We want to find the biaxial strain in the (10-10) plane at which ZnTe (wurtzite) has a band gap of 1.044 eV, to within 0.010 eV. The calculations use rev-vdW-DF2 in CP2K. Only the settings -2.4, -1.2, 0 and +1.2 % can actually be computed here.

We start at 0 % and get 0.947 eV. That is too low, and one run cannot tell us which way to go, so we try -2.4 % next. It gives 1.040 eV. This lands close enough to 1.044 eV, and we stop.